This search looks for the pressure that gives RbNaO (P4/nmm) a minimum direct gap of 0.9 eV, within 0.1 eV. Each run is a calculation with LDA in GPAW 26.7.0. The geometries used here were relaxed in advance with PBEsol. The calculations could be run only at 0, 1.5, 3 and 6 GPa.

The first run, at 6 GPa, gives 1.7 eV.

The first run sat at one end of the range of settings, and its result came out too high. That leaves settings on one side only. The next run, at 3 GPa, gives 1.4 eV.

Right direction, not far enough. The search continues at 1.5 GPa, which yields 1.2 eV.

The last two runs define a straight line. It hits the target at roughly -0.8 GPa. At 0 GPa, the nearest setting, the value is 0.9 eV.

The value falls within the tolerance. With four runs, the search is complete.

For reference, the following table collects each run from the text in its original order.

| pressure (GPa) | minimum direct gap (eV) |
|---|---|
| 6 | 1.7 |
| 3 | 1.4 |
| 1.5 | 1.2 |
| 0 | 0.9 |